Finding the right biaxial strain in the (0001) plane for a target mean nearest-neighbour distance in W2C (P-31m)

For W2C (P-31m), I searched for the biaxial strain in the (0001) plane that sets its mean nearest-neighbour distance to 2.098 Å, within 0.001 Å, using optB86b-vdW in VASP. I could only run the calculations at -2.25, -1.5, -0.75 and 0 %, so the answer has to come from those settings.

The first calculation, at 0 %, comes out at 2.104 Å.
So far the value was too high. It is well established that stretching a crystal usually moves its atoms apart, so the next setting to try was −1.5 %, and it gave 2.092 Å.
By a straight line through the last two points, the target should lie around −0.75 %. At −0.75 %, the nearest setting, the result is 2.097 Å.
This falls within the tolerance, and I stopped there.